# Tuning the band gap of Ge (diamond) by thickness of a hydrogen-capped film with (001) faces

We want the thickness of a hydrogen-capped film with (001) faces at which Ge (diamond) has a band gap of 2.06 eV, with a tolerance of 0.08 eV. Each run is a PBE calculation in GPAW. Runs can be done at 4.3, 8.6, 13 and 17.3 Å, and at no other setting.

Run 1 is at 8.6 Å and gives 1.07 eV.

This is too low. One run does not show which direction to go, so a second run is made at 4.3 Å. It gives 2.05 eV.

This result is within the tolerance, and the search ends after two runs.